At which pressure does the volume per atom of Sr2CeSnO6 (P4/mmm) come to 14.257 Å³, within 0.040 Å³? Calculations with PBEsol in GPAW 26.7.0 are used to answer this. Runs can be performed at 0, 3, 6 and 9 GPa, and at no other setting.

At 0 GPa, the first run yields 15.088 Å³. It is known that pressure lowers the volume per atom. As the value was too high, the search moved to 6 GPa, and the result was 14.499 Å³. The linear estimate from the last two runs is about 8.5 GPa. The run is made at 9 GPa, the nearest available setting, and gives 14.245 Å³. The deviation from the target is within the tolerance. The search therefore ends.